Aim: find the biaxial strain in the (110) plane at which the density of CuPN2 (I-42d) reaches 5.328 g/cm³, within 0.007 g/cm³. Calculations with r2SCAN-L in VASP answer this. Runs are possible only at -2.4, -1.6, -0.8 and 0 %.

The search starts at 0 %. The result is 5.274 g/cm³.

Result so far: too low. From physics, stretching a crystal usually lowers its density. The search therefore continues with -1.6 %, which gives 5.370 g/cm³.

The last two runs define a straight line. It meets the target near -0.90 %. The closest setting is -0.8 %, which gives 5.324 g/cm³.

This is within the tolerance. The search ends.

Below is the full list of runs, in the order they were carried out.

| strain (%) | density (g/cm³) |
|---|---|
| 0 | 5.274 |
| -1.6 | 5.370 |
| -0.8 | 5.324 |